Determination of the pressure that sets the minimum direct gap of ZrO2 (fluorite)

Question: at which pressure does the minimum direct gap of ZrO2 (fluorite) reach 3.689 eV, within 0.007 eV? Calculations with WC in FLEUR MaX-R8.1 are used to answer it. The structures used here come from a prior relaxation with PBE. The available settings are restricted to 0, 2.5, 5, 7.5 and 10 GPa.

The search starts at 0 GPa, which gives 3.651 eV. Because the starting setting lies at the edge of the range and its result is too low, the remaining settings all lie on one side. Of these, 5 GPa is run next and yields 3.723 eV. Fitting a straight line to the last two results puts the target near 2.6 GPa. The run is made at 2.5 GPa, the nearest available setting, and gives 3.688 eV. This meets the target of 3.689 eV within the tolerance, and the search is complete after three runs.